The question is which of 14 films with (001) faces has an ionisation energy of 7.162 eV to within 0.200 eV. The ionisation energy is obtained candidate by candidate from r2SCAN calculations in VASP.

Earlier calculations provide the mean nearest-neighbour distance for each of the candidates, which we collect in the table below.

```
candidate      crystal structure    film  mean nearest-neighbour distance (Å)
HfO2(001)                 rutile   8.0 Å                                1.989
SnO2(001)               P4_2/mnm   8.0 Å                                2.004
PtSnSe(001)                P2_13   9.5 Å                                2.503
KHgS(001)                   C2/m  21.3 Å                                2.842
NaCl(001)              rock salt  11.2 Å                                2.779
YCrO3(001)                  Pnma   5.2 Å                                1.982
ScTaO4(001)                 P2_1  15.4 Å                                2.000
NaMgF3(001)                 Pnma   8.0 Å                                2.002
AgReO4(001)               I4_1/a  11.3 Å                                1.875
LaAs(001)              rock salt   9.3 Å                                3.040
Pb3TeSe2(001)               Immm  19.8 Å                                3.007
TlCl(001)              rock salt  12.7 Å                                2.963
NaBF4(001)                  Cmcm   3.4 Å                                1.562
PbF2(001)                   Pnma  15.3 Å                                2.397
```

Within films with (001) faces, those with a larger mean nearest-neighbour distance have in earlier results mostly shown a lower ionisation energy, so the mean nearest-neighbour distance serves as a guide when choosing among the candidates.

The first candidate is SnO2(001), whose ionisation energy comes out at 6.686 eV. As this falls short, the next choice is AgReO4(001), whose mean nearest-neighbour distance of 1.875 Å is smaller, and its result is 7.323 eV. We have therefore found the crystal in question and can stop here.